Which of 9 crystals of space group Cm has a band gap of 2.28 eV, within 0.09 eV? The band gap is calculated with PBE in Quantum ESPRESSO, one candidate at a time. All structures used here had first been relaxed with PBEsol. The candidates are listed below together with their known mean atomic masses.

```json
[
  {"candidate": "Zr3Hf2TiN6", "mean atomic mass (u)": 63.55},
  {"candidate": "CdHg2S3", "mean atomic mass (u)": 101.63},
  {"candidate": "YGa2N3", "mean atomic mass (u)": 45.06},
  {"candidate": "ScGa2N3", "mean atomic mass (u)": 37.74},
  {"candidate": "Ga3In3Sb2N4", "mean atomic mass (u)": 71.10},
  {"candidate": "Sc2InBiO6", "mean atomic mass (u)": 50.97},
  {"candidate": "YAl2Ga2InN6", "mean atomic mass (u)": 40.10},
  {"candidate": "Sc3AlIn2N6", "mean atomic mass (u)": 39.63},
  {"candidate": "Ta3Nb3CN5", "mean atomic mass (u)": 75.30}
]
```

Since earlier results for crystals of space group Cm show that those with a higher mean atomic mass mostly have a smaller band gap, the mean atomic mass of each candidate offered a guide to where its band gap would lie.

The first result is that of YAl2Ga2InN6: 1.65 eV.

This is too low, so a crystal with a lower mean atomic mass is next: ScGa2N3, whose mean atomic mass is 37.74 u. It gives 2.24 eV.

The crystal therefore meets the condition, and no further candidates need to be checked.